Which of the 14 crystals of space group Cm that contain nitrogen reaches a band gap of 2.713 eV, within 0.100 eV, follows from calculations with r2SCAN in VASP 6.6.1, run for one candidate at a time. The crystal structures come from an earlier relaxation with a different method, PBE.

The candidates and their known mean atomic masses are as follows.

```
candidate	mean atomic mass (u)
YSc2In3N6	50.61
Ba2Sn2N3F3	61.11
Al3B5P4N4	19.68
LiSiGeN3	24.95
Al2GaIn3N6	46.02
ScGaN2	35.67
WMo7N8	60.47
Al2GaBN4	23.82
Tl3SeS2N	110.03
TaNbN2	75.47
YSc2Al2N5	30.28
YAlGaN3	37.94
GaInBN3	39.56
AlGa2N3	34.74
```

Earlier results for crystals of space group Cm that contain nitrogen show that those with a higher mean atomic mass mostly have a smaller band gap. This guides the choice of candidates. LiSiGeN3 comes first and gives 3.995 eV. Since the value lies above the target, the search picks Al2GaIn3N6, whose mean atomic mass of 46.02 u is higher. It gives 1.267 eV. By a linear estimate, the target corresponds to a mean atomic mass of about 34.85 u. Of the candidates left, AlGa2N3 with 34.74 u comes closest and returns 2.697 eV. The crystal therefore fits the target, which ends the search.